Using VASP 6.6.1 with PBEsol, the search determines the biaxial strain in the (0001) plane at which the volume per atom of AlGaInN3 (P3m1) equals 12.63 Å³, within a tolerance of 0.02 Å³. No runs can be made between the listed settings, which are 0, +0.75, +1.5 and +2.25 %.

At 0 %, the starting point, the result is 12.38 Å³. The latest result is too low. The next setting is taken from the side indicated by the fact that stretching a crystal usually gives it more volume, so the search proceeds to +1.5 %, where the value is 12.64 Å³. This meets the target within the allowed tolerance, and the search ends with two runs in total.